**Crystals that contain molybdenum screened by Fermi velocity**

The task: among 10 crystals that contain molybdenum, find one whose Fermi velocity is 2.1 ×10⁵ m/s, within 0.1 ×10⁵ m/s. We run TPSS in Quantum ESPRESSO 7.5 for one crystal at a time. Before these calculations, the structures had been relaxed with PBEsol. The mean atomic mass is already known for every candidate. Here it is:

\begin{tabular}{lrr}
\hline
candidate & structure & mean atomic mass (u) \\
\hline
NbCoRuMo & Pmmm & 87.2 \\
NbMo3 & Cmmm & 95.2 \\
TaCoRuMo & Pmmm & 109.2 \\
MoP & P6\_3/mmc & 63.5 \\
MoP & rock salt & 63.5 \\
CoRuWMo & Pmmm & 109.9 \\
MoP & NiAs type & 63.5 \\
MoP & zinc blende & 63.5 \\
TiMoC & P3m1 & 51.9 \\
MoP & WC type & 63.5 \\
\hline
\end{tabular}

We can lean on earlier results for crystals that contain molybdenum. In those, crystals with a higher mean atomic mass mostly had a higher Fermi velocity. The choice follows this trend.

1. First candidate: MoP (P6_3/mmc). Its Fermi velocity is 3.9 ×10⁵ m/s.
2. This is too high, so we go to a crystal with a lower mean atomic mass. That is TiMoC, with 51.9 u. Its result is 2.1 ×10⁵ m/s.

The search is over after two runs: this crystal is the one we were looking for.